**Thickness of a film with (110) faces required for a target ionisation energy in InSb (zinc blende)**

The thickness of a film with (110) faces at which the ionisation energy of InSb (zinc blende) reaches 4.608 eV, within 0.006 eV, is sought by calculations with LDA in GPAW. The calculations were performed on structures relaxed in advance with r2SCAN. No settings other than 7, 9.3, 11.6 and 13.9 Å can be used for runs.

The first run, at 7 Å, gives 4.706 eV. 9.3 Å was chosen next and gave 4.644 eV. It was selected because the first run, made at an extreme setting, gave a value that was too high, which leaves only the settings on one side. The last step went the right way but not far enough, so 13.9 Å, further on, is run next. It gives 4.586 eV. The results at 9.3 Å and 13.9 Å bracket the target. A run at 11.6 Å is therefore made and yields 4.606 eV. The target of 4.608 eV is thereby met within the tolerance. No further runs are needed.